The task is to find the pressure at which MgCdSn2O4 (Pm) has a minimum direct gap of 1.05 eV, within 0.01 eV. I use PBE+D3(BJ) in GPAW 26.7.0 for the calculations. Runs are available at 0, 4, 8 and 12 GPa and at no other setting.

The first calculation is at 0 GPa. It gives 1.18 eV. My first run already used a setting at one end of the range, and its value came out too high. That leaves only settings on one side, so I try 4 GPa next. It gives 1.12 eV. By a straight line through the two most recent points, the target lies at about 8.7 GPa. At 8 GPa, the closest setting I can use, I get 1.11 eV. The last step went the right way but not far enough, so I go further, to 12 GPa. This gives 1.05 eV. The result lies within the tolerance, so I am done after four runs.